The question: which of 10 crystals that contain silver has a maximum zone-centre phonon frequency without LO shift of 234.6 cm⁻¹, within 10.0 cm⁻¹? The maximum zone-centre phonon frequency without LO shift is calculated with vdW-DF-cx in SIESTA 5.4.2, one candidate at a time. The candidates and their known mean atomic mass:

| candidate | structure | mean atomic mass (u) |
|---|---|---|
| Ag3SI | R3 | 96.5 |
| InCuAgRh | Pmmm | 97.3 |
| AgBiO2 | R-3m | 87.2 |
| Cu3AgO2 | R-3m | 55.1 |
| Co2Ag | CdI2 type | 75.2 |
| Ni2AgSn | Heusler | 86.0 |
| Ag3SCl | R3 | 78.2 |
| Ag3SBr | R3 | 87.1 |
| AgPt | P4/nmm | 151.5 |
| NaAg2 | cubic Laves | 79.6 |

For crystals that contain silver, mean atomic mass and maximum zone-centre phonon frequency without LO shift tend to move in opposite directions. A higher mean atomic mass mostly means a lower maximum zone-centre phonon frequency without LO shift. This trend steers the search. We calculate Ni2AgSn first. Its maximum zone-centre phonon frequency without LO shift is 207.4 cm⁻¹. Below the target, so we move to a lower mean atomic mass. NaAg2 (79.6 u) yields 233.3 cm⁻¹. The target was 234.6 cm⁻¹. This crystal meets it, so the search stops here.